### Identification of a crystal with a specified Debye temperature among crystals of two elements

The Debye temperature of 14 crystals of two elements is computed candidate by candidate at the SevenNet-l3i5 level in SevenNet until a value of 522 K within 10 K is obtained. For every candidate, the mean atomic mass is already available and is listed below.

\begin{tabular}{lrr}
\hline
candidate & structure & mean atomic mass (u) \\
\hline
Fe5B2 & C2/c & 42.98 \\
WAs2 & I4/mcm & 111.23 \\
ZrO2 & I4\_1/amd & 41.07 \\
HfNb2 & cubic Laves & 121.43 \\
MnSi2 & I4/mcm & 37.04 \\
V3Si & Pm-3n & 45.23 \\
Ti3Ru5 & Im-3m & 81.12 \\
IrPb & P6/mmm & 199.71 \\
YSe & rock salt & 83.94 \\
Cr3B2 & P4/mbm & 35.52 \\
ZrAl3 & Cu3Au type & 43.04 \\
Zn3Mo & Cu3Au type & 73.02 \\
RuRe5 & P-62m & 172.02 \\
Ni4Ir5 & I4/mmm & 132.87 \\
\hline
\end{tabular}

In previous results for crystals of two elements, the mean atomic mass and the Debye temperature tend to move in opposite directions, so a higher mean atomic mass is taken to indicate a lower Debye temperature when candidates are selected. For Ni4Ir5, chosen as the starting candidate, the Debye temperature is found to be 351 K. Since this result is too low, a crystal with a lower mean atomic mass is selected next: Ti3Ru5, with 81.12 u, which gives 372 K. A lower mean atomic mass is sought next because the value is too low, and Cr3B2, with a mean atomic mass of 35.52 u, gives 758 K. A linear estimate from the last two results puts the target near a mean atomic mass of 63.40 u. The nearest remaining candidate, Zn3Mo, with 73.02 u, yields 280 K. From a straight line through the two most recent results, a mean atomic mass of about 54.03 u is expected to meet the target. V3Si (45.23 u) comes closest among those left and gives 434 K. The value falls short of the target, so a candidate with a lower mean atomic mass is chosen. For MnSi2 (37.04 u), 529 K is obtained. This result is within the tolerance, so this crystal was identified as the one sought.